## Na2GeO3 (Cmc2_1): the biaxial strain in the (001) plane required for a prescribed band gap

We sought the biaxial strain in the (001) plane at which the band gap of Na2GeO3 (Cmc2_1) reaches 3.00 eV, within 0.01 eV, using PBEsol calculations in Quantum ESPRESSO 7.5. Runs can be carried out only at -3, -1.5, 0, +1.5 and +3 %, with no intermediate settings.

We began at 0 %, which yields 3.05 eV. Being too high, this value called for a second run to establish the direction, and at +3 % we find 2.94 eV. According to a linear estimate from the last two runs, the target is reached at about +1.4 %. At +1.5 %, the closest available setting, we find 3.00 eV. This value is within the tolerance, so the search ends after three runs.